### Crystals that contain tin screened for a wanted minimum direct gap

This section identifies which of 14 crystals that contain tin has a minimum direct gap of 1.32 eV, within 0.10 eV. We calculated candidates one by one with PBE in VASP.

The table lists the mean atomic mass of each candidate, which was already known.

| candidate | structure | mean atomic mass (u) |
|---|---|---|
| Zn3Sn5SeS7 | P3m1 | 68.3 |
| Mg2SiSn2O8 | C2/m | 34.0 |
| InCo3SnS2 | R-3m | 67.8 |
| SnPbCl4 | R-3m | 78.0 |
| SnO2 | I-42d | 50.2 |
| BaCu2SnSe4 | Ama2 | 87.4 |
| Si2Ge3Sn | Pmn2_1 | 65.5 |
| Sr2HfSnO6 | I4/m | 56.8 |
| SnSe2O6 | P2_1/c | 41.4 |
| Si2SnO6 | C2 | 30.1 |
| WSnO5 | Pc | 54.6 |
| BaSnO3 | R32 | 60.8 |
| Sr2ZrSnO6 | Pmm2 | 48.1 |
| SnPbP2 | R3m | 97.0 |

We guided the choice by a trend seen in earlier results for crystals that contain tin. Those with a higher mean atomic mass mostly show a smaller minimum direct gap.

The first calculation, for InCo3SnS2, gives 0.34 eV. To raise the result, we chose WSnO5, whose mean atomic mass is lower (54.6 u). This gives 1.25 eV. It is therefore the crystal we were looking for. The search took two runs.